Which of 12 films with (100) faces has an ionisation energy of 7.53 eV, within 0.10 eV? The ionisation energy is calculated for one candidate at a time with PBEsol in GPAW 26.7.0.

For each candidate, the band gap is already known from previous calculations and is listed below.

| candidate | crystal structure | film | band gap (eV) |
|---|---|---|---|
| TiO2(100) | rutile | 4.6 Å | 3.3 |
| Ag5Br2Cl3(100) | Immm | 5.9 Å | 0.5 |
| SnPb2Se3(100) | I4/mmm | 4.3 Å | 1.2 |
| MgZn4S5(100) | I-4 | 8.6 Å | 1.7 |
| Al4GaAs5(100) | Imm2 | 4.0 Å | 1.8 |
| GeO2(100) | P4_12_12 | 7.5 Å | 2.7 |
| ZnHg2Te2Se(100) | Imm2 | 6.6 Å | 0.8 |
| AlGaAg2As2I2(100) | C2 | 6.1 Å | 1.1 |
| SnPb2TeSe2(100) | Imm2 | 4.4 Å | 0.9 |
| GaInS2(100) | Pmn2_1 | 7.6 Å | 1.0 |
| Al4N3F3(100) | C2 | 8.1 Å | 1.5 |
| HfO2(100) | – | 12 Å, O at the surface | 4.0 |

In earlier results for films with (100) faces, the ionisation energy mostly rises with the band gap, so that a larger band gap goes with a higher ionisation energy. The candidates are chosen accordingly.

The first crystal to be calculated is SnPb2Se3(100), and the result is 4.74 eV.

The result is below the target. The search therefore moves to a crystal with a larger band gap, TiO2(100) (3.3 eV), which gives 8.01 eV.

From the last two points, a straight line predicts a band gap of roughly 3.0 eV. The nearest remaining crystal is GeO2(100), with 2.7 eV. It yields 7.55 eV.

The search is complete after three runs, because this crystal matches the target within the tolerance.